For TaSiC2 (P6_3mc), the pressure required to bring the change in volume per atom to -3.585 %, within 0.300 %, was established by a series of PET-OMat-S calculations with UPET. The search is limited to the values 3, 6, 9 and 12 GPa, at which calculations can be performed.

A value of -1.530 % resulted from the initial run at 3 GPa. The first run sat at the edge of the available settings and exceeded the target. The search therefore moved inward to 6 GPa, where the result was -2.958 %.

The last step went in the right direction but not far enough, so 12 GPa was tried next. It gave -5.509 %. Since the target is bracketed by the runs at 6 GPa and 12 GPa, a run at 9 GPa, between the two, was performed, yielding -4.285 %. Although the target of -3.585 % is bracketed by the results for the neighbouring settings 6 GPa and 9 GPa, both deviate from it by more than the tolerance. The best agreement is found for 6 GPa, with -2.958 %. By linear interpolation, the target would be reached at roughly 7.4 GPa.